Matching a target formation energy within a set of crystals that contain aluminium

This page tracks a search through 9 crystals that contain aluminium for a formation energy of 0.14 eV/atom within 0.03 eV/atom, with each candidate calculated separately in GPAW 26.7.0 at the PBE level. We start from the volume per atom of each candidate, which earlier calculations provide, as shown in the following table.

```
candidate,structure,volume per atom (Å³)
AlNO4,P3_121,10.27
Zn6AlBi,R-3m,18.57
Al2CoPt,Heusler,13.38
ZrTaAlC3,C2/c,11.44
AlInCu2,P2/m,16.24
Nb2AlGa5,Cmmm,16.05
AlBAsN,P3m1,12.64
Al2Cu,Immm,14.78
Li2AlAg,F-43m,15.76
```

For crystals that contain aluminium, earlier results suggest that the volume per atom and the formation energy mostly rise together, so those with a larger volume per atom tend to have a higher formation energy. This guides the choice.

Starting with AlInCu2, the formation energy is 0.09 eV/atom. Below target. A candidate with a larger volume per atom is taken: Zn6AlBi, volume per atom = 18.57 Å³, giving 0.12 eV/atom. This crystal therefore fulfils the search, which ends after two runs.